Among 12 crystals of three elements, a crystal with a mean nearest-neighbour distance of 2.05 Å (tolerance 0.05 Å) is sought. Each candidate is calculated separately with PBE+U in VASP 6.6.1.

The following table gives the mean atomic mass of every candidate, which is available in advance.

| candidate | mean atomic mass (u) |
|---|---|
| Hf2GeO6 (C222) | 58.40 |
| LuYCu2 (Heusler) | 97.74 |
| SrTiO3 (P4mm) | 36.70 |
| LuNiBi (half-Heusler) | 147.55 |
| ZrZnO3 (R3c) | 40.92 |
| CaTiO3 (P4mm) | 27.19 |
| TiSiO4 (P2) | 23.32 |
| MnCoO2 (R-3m) | 36.47 |
| K2AgSb (Cmcm) | 76.96 |
| CoAgO2 (P6_3/mmc) | 49.70 |
| Ti4TeS3 (P-6m2) | 51.91 |
| Ce3HfO8 (P4/mmm) | 60.57 |

In earlier results for crystals of three elements, crystals with a higher mean atomic mass mostly also had a larger mean nearest-neighbour distance, and this is used to direct the search.

Starting with Ti4TeS3, the calculation yields a mean nearest-neighbour distance of 2.56 Å.

To lower the result, TiSiO4 is chosen, whose mean atomic mass is lower (23.32 u). Its value is 1.69 Å.

From a linear estimate, the target corresponds to a mean atomic mass near 35.15 u. MnCoO2, with 36.47 u, is the nearest remaining choice and gives 2.18 Å.

The value is too high. CaTiO3, with its lower mean atomic mass of 27.19 u, is calculated next and yields 2.02 Å.

This crystal meets the criterion, which concludes the search.